Which of the crystals of two elements has the Debye temperature I am after

Question for this entry: which of the 12 crystals of two elements reaches a Debye temperature of 554.8 K (within 20.0 K)? Each candidate gets its own PBEsol calculation in GPAW. Here is the volume per atom of each candidate, as known from earlier work:

```
candidate,structure,volume per atom (Å³)
BaHg,CsCl type,34.7
TiNi3,Cu3Au type,11.3
TlAs,zinc blende,30.1
Al3Co,Cu3Au type,13.4
MgCd,Pmma,20.3
SiSn,P6_3mc,26.9
SiO2,rutile,8.0
WPb2,P6_222,21.5
HgS,rock salt,20.4
SrSi2,CdI2 type,22.9
TiPt3,Cu3Au type,14.8
K2O,antifluorite,21.2
```

For crystals of two elements, earlier results suggest that when the volume per atom is larger, the Debye temperature is mostly lower. That guides my next pick.

I started with MgCd and got 242.1 K. To bring the value up I chose Al3Co, whose volume per atom of 13.4 Å³ is smaller. Its result is 552.9 K. That matches 554.8 K within tolerance, so I have my crystal.